I looked for one of 14 gallium vacancies with a defect formation energy of 9.0 eV within 0.3 eV, calculating the candidates one by one with MACE-MPA-0 in MACE.

Earlier calculations already give us the outward shift of the neighbours for every candidate, listed here:

| candidate | crystal structure | defect | mean outward shift of neighbours (Å) |
|---|---|---|---|
| GaInAs2 | Pm | Ga vacancy (site 4 of 4), cell of 31 atoms | -0.247 |
| AlGaO3 | R-3 | Ga vacancy, cell of 39 atoms | 0.125 |
| Hf6Ga2Fe | P-62m | Ga vacancy, cell of 26 atoms | -0.067 |
| GaAs | zinc blende | Ga vacancy, cell of 53 atoms | -0.239 |
| Al2Ga2GeO8 | Cm | Ga vacancy (4-fold site), cell of 25 atoms | 0.072 |
| GaAl3N4 | R-3m | Ga vacancy, cell of 31 atoms | 0.097 |
| Al2GaAsP2 | P3m1 | Ga vacancy, cell of 23 atoms | -0.264 |
| GaS | – | Ga vacancy, sheet, cell of 35 atoms | 0.067 |
| Ga3AsP2 | Imm2 | Ga vacancy (next to 1 As and 3 P), cell of 29 atoms | -0.156 |
| SrGa2 | P6/mmm | Ga vacancy, cell of 23 atoms | 0.049 |
| AlGa4As4P | R3m | Ga vacancy (site 3 of 4), cell of 29 atoms | -0.257 |
| AlGa2As2P | I-4m2 | Ga vacancy, cell of 29 atoms | -0.212 |
| GaInSe2 | – | Ga vacancy, sheet, cell of 47 atoms | -0.330 |
| GaInAsP | Pm | Ga vacancy (site 2 of 3), cell of 23 atoms | -0.285 |

For gallium vacancies, previous results suggest that where the outward shift of the neighbours is larger, the defect formation energy is mostly higher too. I let that guide the search. The search began with the Ga vacancy in GaInAsP, giving 2.3 eV. The value falls short, which calls for a larger outward shift of the neighbours. The Ga vacancy in AlGaO3, with 0.125 Å, gave 8.9 eV. So this is the crystal in question, and the search ended after two runs.